Searching crystals that contain lead for a given mean nearest-neighbour distance

Our target is a mean nearest-neighbour distance of 3.07 Å, within 0.07 Å, among 16 crystals that contain lead. The mean nearest-neighbour distance is calculated one crystal at a time with r2SCAN in VASP.

Each candidate's mean atomic mass is known in advance, and the table lists it.

| candidate | mean atomic mass (u) |
|---|---|
| Si2GePbO8 (C2) | 39 |
| CsPbF3 (cubic perovskite) | 79 |
| TiPbBi2O6 (Pmm2) | 77 |
| CdPb3 (Cu3Au type) | 184 |
| Si5PbC6 (P3m1) | 35 |
| TaPb2BiO6 (Fm-3m) | 90 |
| Pb4TeS3 (R-3m) | 132 |
| SnPb2Se3 (I4/mmm) | 128 |
| BaSr2Pb3O9 (P4/mmm) | 72 |
| PtPb2 (P31m) | 203 |
| Pb2SO5 (C2/m) | 66 |
| CaTi2PbO6 (P4mm) | 44 |
| KTlPb2I6 (Amm2) | 142 |
| Zr10AlSnPb6 (P-31m) | 128 |
| NaPbI3 (cubic perovskite) | 122 |
| CdPbS2 (P4/mmm) | 96 |

Earlier results give a guide for crystals that contain lead: when the mean atomic mass is higher, the mean nearest-neighbour distance is mostly larger as well. The first candidate is Si5PbC6, and its mean nearest-neighbour distance comes out as 1.90 Å. The value is too low. Going to a higher mean atomic mass, the next candidate is Pb4TeS3 at 132 u, giving 3.03 Å. This is the crystal we were looking for, found after two runs.